A series of PBEsol calculations in GPAW 26.7.0 was undertaken to establish the share of S replaced by Se at which the band gap of CdZnS2 (P-4m2) lies within 0.030 eV of 0.593 eV. Before the present calculations, PBE had been used to relax the crystal structures. Runs are possible at 0, 25, 50, 75 and 100 % and at no other settings.

The initial run was made at 0 % and produced 1.213 eV. The first run used the setting at one end of the range, and its value came out too high. That leaves only the settings on one side, so 50 % is tried next. It gives 0.886 eV. A linear estimate from the last two results places the target at about 95 %. The run was made at 100 %, the closest setting available, and yielded 0.574 eV. This lies within the tolerance of the target, and the search is concluded after three runs.